Which of 15 crystals of space group P3m1 reaches a minimum direct gap of 0.505 eV, within 0.090 eV? Each candidate is calculated in turn with r2SCANh in VASP 6.6.1. The crystal structures had been relaxed beforehand with PBEsol. Each candidate's mean atomic mass, known beforehand, is given below.

| candidate | mean atomic mass (u) |
|---|---|
| GaInSb2 | 107 |
| GaInP2 | 62 |
| Ga3SbAs2 | 80 |
| Cu2AuI3 | 117 |
| NaAgB2H8 | 13 |
| Si2Ge | 43 |
| Zn2Pb2TeSe2S | 108 |
| Cd2Hg2SeS3 | 100 |
| Al2SbAs | 63 |
| AlIn3N4 | 53 |
| Al2GaAsP2 | 43 |
| BeCd2Se3 | 78 |
| Al2InN3 | 35 |
| Al2GaSb2As | 74 |
| Zn2Hg2SeS3 | 88 |

Since earlier results for crystals of space group P3m1 mostly pair a higher mean atomic mass with a smaller minimum direct gap, the search is steered accordingly. Starting with Si2Ge, the result is 2.015 eV. Since the result lies above the target, the next candidate should have a higher mean atomic mass. The choice is Ga3SbAs2 (80 u), giving 0.464 eV. This crystal matches the target, and the search ends here.